### Log: screening crystals of four elements by mean nearest-neighbour distance

I want to find which of 12 crystals of four elements has a mean nearest-neighbour distance of 2.0224 Å, within 0.0500 Å. I calculate the mean nearest-neighbour distance for one candidate at a time with PBEsol in ABINIT 10.8.3.

For each candidate I already have the mean atomic mass:

\begin{tabular}{lrr}
\hline
candidate & structure & mean atomic mass (u) \\
\hline
RbKTiCl6 & F-43m & 42.79 \\
ZrTiSn2O6 & P4/mmm & 47.25 \\
LuYSc2O6 & R3 & 44.98 \\
Li2MoGeO6 & R-3 & 27.85 \\
AlGa2P2N & I-4m2 & 40.40 \\
TlPbI2Br & P2\_1/m & 149.06 \\
AlInCdTe4 & I-4 & 109.23 \\
TlPbI2Br & Pmmm & 149.06 \\
AlGa2InP4 & Amm2 & 50.64 \\
In4SbAsP2 & Pmm2 & 89.74 \\
CaMg2CdS4 & Cm & 41.17 \\
SiGe2SnO8 & P-1 & 35.00 \\
\hline
\end{tabular}

For crystals of four elements, earlier results suggest that when the mean atomic mass is higher, the mean nearest-neighbour distance is mostly larger as well. That guides my next pick.

I started with TlPbI2Br (Pmmm) and got 3.2205 Å.

The result is above the target, so I picked SiGe2SnO8, with a lower mean atomic mass of 35.00 u. Result: 1.8431 Å.

A straight line through the last two results puts the target at a mean atomic mass of about 49.85 u. Among those left, AlGa2InP4 comes nearest (50.64 u), and it gives 2.3813 Å.

Linear estimate: mean atomic mass about 40.21 u. Nearest remaining: AlGa2P2N, 40.40 u. Result: 2.1904 Å.

The search turns up nothing further. What I have so far, together with the rule behind the search, places the wanted mean atomic mass between 35.00 u and 40.40 u. I have no untried candidate in that range. My closest result remains 2.1904 Å, for AlGa2P2N.